We want to find, among 13 crystals that contain arsenic, one whose minimum direct gap is 1.463 eV to within 0.050 eV. Each candidate is calculated in turn with r2SCAN in VASP.

Below is the mean nearest-neighbour distance of every candidate as obtained in earlier calculations.

| candidate | mean nearest-neighbour distance (Å) |
|---|---|
| MgZnSi2As4 (I-4) | 2.403 |
| Al5GaSb3As3 (P3m1) | 2.525 |
| Hf2As2S (P-3m1) | 2.613 |
| Al4SbAsP2 (I-42m) | 2.440 |
| Ga2InAs3 (I-4m2) | 2.496 |
| Al2GaBiAs2 (I-4m2) | 2.524 |
| Si3As4 (P-43m) | 2.398 |
| AlBAs2 (Cm) | 2.196 |
| In3AsP2 (P3m1) | 2.570 |
| Al3AsP2 (Imm2) | 2.382 |
| Ga3In4As6P (R3m) | 2.514 |
| B5As2P3 (Imm2) | 1.974 |
| AlIn2AsP2 (Cm) | 2.448 |

Since earlier results for crystals that contain arsenic show that those with a larger mean nearest-neighbour distance mostly have a smaller minimum direct gap, we let the mean nearest-neighbour distance guide which candidate comes next.

The search begins with Ga3In4As6P, at 0.221 eV. Because the result is too low, we choose AlBAs2 next, whose mean nearest-neighbour distance of 2.196 Å is smaller. Its value is 0.803 eV. Below target. A candidate with a smaller mean nearest-neighbour distance is taken: B5As2P3, mean nearest-neighbour distance = 1.974 Å, giving 1.470 eV. With this result the search is complete, as this crystal is the one we set out to find.